Progress on screening crystals of space group Im-3m that contain rhodium by linear thermal expansion coefficient at 300 K

Among 9 crystals of space group Im-3m that contain rhodium, we are looking for a linear thermal expansion coefficient at 300 K of 12.62 ×10⁻⁶/K, within 0.20 ×10⁻⁶/K, calculating one candidate after another with PBEsol in VASP. For each candidate, the formation energy is known from calculations done before. The values are:

| candidate | formation energy (eV/atom) |
|---|---|
| Sc4Ag3Rh | −0.436 |
| Al4NiRh3 | −0.956 |
| Al4Rh3Ir | −1.057 |
| Mg4AuRh3 | −0.479 |
| Zn3AlRh4 | −0.571 |
| Al4Ni3Rh | −0.749 |
| ZnAl3Rh4 | −0.956 |
| Sc4AgRh3 | −0.776 |
| Al4RhIr3 | −0.983 |

Previous calculations on crystals of space group Im-3m that contain rhodium show a pattern: where the formation energy is higher, the linear thermal expansion coefficient at 300 K is mostly larger as well. This steers our choice.

The first candidate is Sc4Ag3Rh, and it gives 14.88 ×10⁻⁶/K. Too high. Going to a lower formation energy, we tried Al4Ni3Rh (−0.749 eV/atom) and got 11.31 ×10⁻⁶/K. A straight line through the last two results puts the target at a formation energy of about −0.634 eV/atom. Of the candidates left, Zn3AlRh4 comes closest, with −0.571 eV/atom, and it gives 9.85 ×10⁻⁶/K. For Zn3AlRh4 the result moved away from the target, which shows that the formation energy alone does not settle it. The search continues. To bring the value up to the target, we chose a crystal with a higher formation energy, namely Mg4AuRh3 at −0.479 eV/atom. The result is 12.56 ×10⁻⁶/K. This crystal meets the target of 12.62 ×10⁻⁶/K, which completes the search.